### Finding the biaxial strain in the (100) plane that gives GaFe2O4 (Imma) a chosen in-plane stress

At which biaxial strain in the (100) plane does the in-plane stress of GaFe2O4 (Imma) reach 1.66 GPa? We allow a tolerance of 0.30 GPa and find the answer with PBEsol calculations in VASP. It helps to know from the start that runs are possible only at -1, -0.5, +0.5 and +1 % and at no setting in between.

To start, we run the calculation at -0.5 %. It gives -1.52 GPa.

Let us use what we know from physics. The current value is too low, and more stretching needs more tensile stress. That points us toward +0.5 %, and the calculation gives 1.56 GPa.

This is close enough to the target of 1.66 GPa, so the search ends after two runs.